Screening of tellurium-doped crystals for a specified substitution energy

We require a crystal, from 12 tellurium-doped crystals, whose substitution energy is 1.60 eV (tolerance 0.10 eV). Each candidate is calculated in turn with the unnamed plane-wave code at the r2SCAN level. For each candidate, the change in volume per atom from previous calculations is tabulated below.

```
candidate,crystal structure,defect,change in volume (%)
Sn,diamond,"Te-doped, cell of 32 atoms",1.835
CdS,wurtzite,"Te-doped, cell of 48 atoms",1.457
Al5In2As4P3,R3m,"Te-doped, cell of 42 atoms",1.640
Sc2S3,Fddd,"Te-doped, cell of 40 atoms",1.761
Cu2O,Pn-3m,"Te-doped, cell of 24 atoms",5.017
Zn2SeS,P-4m2,"Te-doped, cell of 32 atoms",2.440
ZnSb,Pbca,"Te-doped, cell of 32 atoms",0.504
GaCuSe2,I-42d,"Te-doped, cell of 32 atoms",2.382
In2Ge2O7,Fd-3m,"Te-doped, cell of 44 atoms",6.601
In8As5N3,I-4m2,"Te-doped, cell of 32 atoms",1.854
GeSe2,I-42d,"Te-doped, cell of 48 atoms",0.946
Sr2ZnSb2,Ibam,"Te-doped, cell of 30 atoms",0.049
```

Among tellurium-doped crystals, a larger change in volume per atom has generally gone with a higher substitution energy in earlier results, and the search is steered accordingly. Starting with Te-doped Sr2ZnSb2, the substitution energy comes out at -0.57 eV. This is below the target, so a crystal with a larger change in volume per atom was chosen next: Te-doped Sc2S3, whose change in volume per atom is 1.761 %. It gives 1.65 eV. The result lies within tolerance of the target of 1.60 eV, so the search closes with this crystal.